Tuning the density of states near the Fermi level of Ni3AuSn4 (P2/m) by share of Ni replaced by Co

This experiment determines, with r2SCAN in VASP 6.6.1, the share of Ni replaced by Co at which Ni3AuSn4 (P2/m) has a density of states near the Fermi level within 0.006 states/eV per atom of 0.476 states/eV per atom. The crystal structures had been relaxed beforehand with PBEsol. No setting other than 0, 33.3, 66.7 and 100 % can be used in the runs.

At 66.7 % the first result is 0.488 states/eV per atom. The result lies above the target. A single run cannot indicate the direction of change, so a second is made at 100 %, returning 0.677 states/eV per atom. The step went the wrong way, so the next run is at 33.3 %, on the other side. It gives 0.474 states/eV per atom. With this result inside the tolerance, the search is concluded. By interpolation between the runs, the setting for exactly 0.476 states/eV per atom is about 38.1 %.